The aim was to find which of 10 films that contain arsenic had an ionisation energy of 5.09 eV, within 0.06 eV. The ionisation energy was calculated for one candidate at a time with PBEsol in VASP 6.6.1.

The table below records the band gap of each candidate, taken from earlier calculations.

\begin{tabular}{lrrr}
\hline
candidate & crystal structure & film & band gap (eV) \\
\hline
BaZnAsF(100) & P4/nmm & 8.4 Å & 1.0 \\
InBAsP(100) & Pmn2\_1 & 7.4 Å & 1.1 \\
Ga3AsP2(110) & Cmc2\_1 & 11.4 Å & 1.3 \\
LaZnAgAs2(11-20) & P3m1 & 4.3 Å & 1.0 \\
Sr2ZnAsP(100) & Cmc2\_1 & 6.3 Å & 0.3 \\
Al2AsN(010) & Cm & 5.4 Å & 1.2 \\
Al3In2As5(100) & Imm2 & 8.3 Å & 1.1 \\
Mg2AsCl(11-20) & R3m & 10.9 Å & 0.7 \\
Cd2As2O7(110) & C2/m & 16.4 Å & 1.8 \\
In2AsN(110) & – & 9 Å, N at the surface & 0.2 \\
\hline
\end{tabular}

Earlier results for films that contain arsenic showed that those with a larger band gap mostly had a higher ionisation energy. This trend guided the choice of candidates. The first candidate was Sr2ZnAsP(100), with a calculated ionisation energy of 3.60 eV. Since the value fell short of the target, BaZnAsF(100) was chosen for its larger band gap of 1.0 eV. Its result was 3.62 eV. The result lay below the target. The next candidate, Ga3AsP2(110), had a larger band gap (1.3 eV) and gave 5.22 eV. From the last two points, a straight line gave about 1.3 eV for the band gap at the target. Al2AsN(010), with 1.2 eV, was nearest among those left and gave 4.87 eV. After four runs, no crystal was found. The results and the search rule placed the band gap of the wanted crystal between 1.2 eV and 1.3 eV, and none of the remaining candidates lay in that interval. The nearest value came from Ga3AsP2(110), with 5.22 eV.